Calculations with SevenNet-l3i5+D3(BJ) in SevenNet are used to find, among 11 crystals that contain chlorine, one whose volume per atom is 23.4 Å³ within 0.4 Å³. Candidates are taken one at a time.

The mean atomic mass of each candidate is already known and is listed below.

```
candidate	structure	mean atomic mass (u)
InBiPCl	R3m	97.6
BaCl2	P-62m	69.4
HgCl	I4/mmm	118.0
Cd2I3Cl	R-3m	106.8
AgBiTeCl2	Cmcm	103.1
Zn2PCl	P3m1	49.3
BaClF	P4/nmm	63.9
AgBiSCl2	Cmcm	84.0
Hg3Bi2S2Cl8	C2/m	91.2
Be2InN2Cl	P-6m2	32.7
Cs2ClF	P4/mmm	80.1
```

For crystals that contain chlorine, previous results indicate that the mean atomic mass and the volume per atom tend to rise together, a higher mean atomic mass mostly accompanying a larger volume per atom. The next candidate is chosen with this in mind. For Be2InN2Cl, the first candidate, the volume per atom comes out at 10.9 Å³. That falls short, so the next candidate is AgBiSCl2, with a higher mean atomic mass of 84.0 u. The calculation gives 23.5 Å³. This crystal matches the target within the tolerance and is the one sought.